Search over biaxial strain in the (0001) plane for a chosen minimum direct gap of ScAl2GaO6 (R3)

This section searches for the biaxial strain in the (0001) plane at which ScAl2GaO6 (R3) has a minimum direct gap of 4.99 eV, within 0.01 eV. The runs use LDA in CP2K. Before these calculations, the crystal structures had been relaxed with PBEsol. No values are stored for settings other than -2.25, -1.5, -0.75 and 0 %.

Starting at -1.5 % gives a value of 4.91 eV. At this point the value is too low. To find out which way to go, a run at 0 % is added, and it gives 4.70 eV. Following a straight line through the last two points, the target should be reached near -2.07 %. At -2.25 %, the closest available setting, the result is 4.99 eV. This is within the tolerance, so the search ends here.